### Search of crystals that contain titanium for a crystal of given mean nearest-neighbour distance

Question: which of 13 crystals that contain titanium reaches a mean nearest-neighbour distance of 2.034 Å, within 0.030 Å? I compute candidates one by one using r2SCAN+D3(BJ)-ATM in the unnamed code. For guidance, here is the mean atomic mass of each candidate, known beforehand.

```
candidate          mean atomic mass (u)
Ti3NbN4 (P4/mmm)                  36.57
CaTiO3 (I4/mcm)                   27.19
Ba3ZrTi2O9 (Amm2)                 49.53
TiWO4 (P-6m2)                     49.28
TiPBr (P3m1)                      52.91
SrTiO3 (I4/mcm)                   36.70
ZrTi2Ta2Si5 (R3m)                 68.93
Ba2HfTiO6 (Fm-3m)                 59.70
ZrTiSi3Ge (C222)                  49.33
Hf3TiN4 (Cmmm)                    79.92
HfTiV2O8 (Imm2)                   38.02
TiSiC2 (R3m)                      24.99
ZrTiS6 (Pm)                       41.43
```

Within crystals that contain titanium, earlier results link a higher mean atomic mass to a larger mean nearest-neighbour distance in most cases. I let this steer the search.

The search begins with TiSiC2, with a mean nearest-neighbour distance of 1.925 Å. Since the value falls short, I move to a higher mean atomic mass and choose Ti3NbN4 (36.57 u). The result is 2.104 Å. Above the target, so the next candidate should have a lower mean atomic mass. CaTiO3, at 27.19 u, gives 2.037 Å. This crystal fits the requirement. Search complete.